### Pb3Te2Se (P-3m1): matching a target mean nearest-neighbour distance through the pressure

We searched for the pressure at which Pb3Te2Se (P-3m1) had a mean nearest-neighbour distance of 3.134 Å, allowing a deviation of 0.003 Å. All runs used PBE in VASP. We could only run calculations at 0, 1, 2 and 3 GPa, so we limited the search to these settings.

We started at 0 GPa and got 3.203 Å. At this point the value was too high. We knew that pressure usually brings the atoms closer together, so we chose 1 GPa as the next setting, on the side that this pointed to. It gave 3.178 Å.

From the last two points, a straight line gave about 2.8 GPa for the target. The nearest available setting was 3 GPa. It gave 3.135 Å. That result fell within the tolerance of the target, and we ended the search after three runs.